Using r2SCAN in VASP 6.6.1, we calculate the effective hole mass of 13 crystals that contain chlorine one after the other until one of them comes within 0.100 mₑ of 1.021 mₑ. Structural relaxation was done beforehand with PBEsol. The table below gives the minimum direct gap for each candidate, taken from earlier calculations.

```
candidate            minimum direct gap (eV)
AlCuCl4 (P-42c)                         3.26
Cs2Ge2I3Cl3 (P-4m2)                     0.51
Cs2Sn2I3Cl3 (P-4m2)                     0.43
Cs2Sn2Br3Cl3 (P4mm)                     0.93
Cs2Pb2I3Cl3 (P-4m2)                     1.88
NaAgCl2 (P4/mmm)                        3.99
Li5AgCl6 (P-3m1)                        4.15
CoAgAsCl (R3m)                          0.95
CuAgCl2 (R-3m)                          0.65
KInBrCl (P4mm)                          3.29
NaLiCl2 (P4/mmm)                        6.50
Cs2YAgCl6 (Fm-3m)                       4.57
Rb3Sb2Cl9 (P321)                        2.67
```

Earlier results for crystals that contain chlorine show that those with a larger minimum direct gap mostly also have a larger effective hole mass. We used this to guide the choice of candidates.

Our first candidate, CoAgAsCl, gives an effective hole mass of 3.275 mₑ.

To bring the value down, we take Cs2Sn2I3Cl3, which has a smaller minimum direct gap (0.43 eV). This gives 0.045 mₑ.

A linear estimate from the last two results gives a minimum direct gap of about 0.59 eV. The closest remaining candidate is CuAgCl2, at 0.65 eV. It gives 0.998 mₑ.

Since this crystal meets the target, we stop here.